Which of the films that contain tin has the surface energy we need

My goal was to find, among 11 films that contain tin, one whose surface energy comes to 1.16 J/m² within 0.03 J/m². I ran WC calculations in SIESTA 5.4.2 for one candidate at a time.

From earlier calculations, the mean nearest-neighbour distance of each candidate is already known:

\begin{tabular}{lrrr}
\hline
candidate & crystal structure & film & mean nearest-neighbour distance (Å) \\
\hline
GeSnTe2(110) & P4/mmm & 6.1 Å & 2.83 \\
CuAuSn2(10-10) & P-3m1 & 14.7 Å & 2.65 \\
Sn2SbCl(11-20) & R-3m & 9.0 Å & 2.86 \\
Sn2Sb2Se5(010) & Cm & 8.9 Å & 2.78 \\
ZnSnTeC(11-20) & R3m & 7.6 Å & 2.20 \\
Ba2SnO4(001) & I4/mmm & 13.4 Å & 2.26 \\
SnO2(001) & rutile & 6.4 Å & 2.02 \\
SnS2(110) & I-42d & 13.6 Å & 2.40 \\
SnPbSeS(11-20) & R3m & 8.4 Å & 2.73 \\
ZnSnF6(10-10) & R-3 & 7.6 Å & 1.96 \\
Ge4SnTe4S(11-20) & R3m & 6.3 Å & 2.66 \\
\hline
\end{tabular}

Earlier results for films that contain tin show that those with a larger mean nearest-neighbour distance mostly have a lower surface energy, so I used that to guide my choice.

For SnPbSeS(11-20), my first calculation, I got 0.39 J/m².

That was too low. I tried SnO2(001) next, with a mean nearest-neighbour distance of 2.02 Å, which is smaller, and found 1.80 J/m².

Following a straight line through the last two results, the target lies at a mean nearest-neighbour distance of about 2.34 Å. The nearest crystal left is SnS2(110) (2.40 Å), and its result was 0.60 J/m².

A linear estimate from the two latest results gives a mean nearest-neighbour distance near 2.22 Å. I picked ZnSnTeC(11-20), whose mean nearest-neighbour distance of 2.20 Å is closest, and found 0.67 J/m².

I've now made four runs in total and found no crystal that fits. Given the rule I followed in choosing candidates, the results point to a mean nearest-neighbour distance somewhere from 2.02 Å to 2.20 Å, yet no remaining candidate sits in that interval. ZnSnTeC(11-20) came nearest, with 0.67 J/m².